Goal: the pressure at which the band gap of BaZrAl2O6 (P4/mmm) reaches 2.23 eV, within 0.01 eV. Calculations with r2SCAN in VASP answer this. The available settings are limited to 0, 5, 10 and 20 GPa.

At 0 GPa, the first run gives 2.11 eV. Result of the first run: too low, at the end of the range of settings. The search therefore continues on the one remaining side, with 5 GPa, which gives 2.14 eV. The last two runs, joined by a straight line, point to about 20.0 GPa. The nearest setting available is 20 GPa, which gives 2.23 eV. This is close enough to the target, and the search ends after three runs.

All runs described above, in the order made:

```
pressure (GPa)  band gap (eV)
0                        2.11
5                        2.14
20                       2.23
```